Our aim is a volume per atom of 31.73 Å³ for ZnCdTe2 (P3m1), within 0.05 Å³, by choosing the biaxial strain in the (0001) plane. We find the right setting through PBEsol calculations done with VASP 6.6.1. For this question, results are available only for -0.8, 0, +0.8 and +1.6 %.

We begin at 0 %, which gives 31.02 Å³. The result is too low. Physics helps with the next choice here: stretching a crystal usually gives it more volume. Following this, we move to +1.6 %, which gives 31.70 Å³. Since this falls within the tolerance, the search ends after two runs.